This record addresses the following question: at which biaxial strain in the (100) plane does the volume per atom of Mg2GeSnO6 (Cc) reach 12.963 Å³, within 0.010 Å³? The answer is determined by calculations with r2SCAN in VASP. Calculations are available only at the following settings: 0, +0.5, +1 and +1.5 %.

The first run, at 0 %, gives 12.695 Å³. As stretching a crystal usually gives it more volume, and the value obtained so far was too low, the search continued with +1 %. The result was 12.870 Å³.

A straight line through the last two runs reaches the target at about +1.53 %. The nearest available setting is +1.5 %, which gives 12.956 Å³. As the result falls within the tolerance, the search is complete.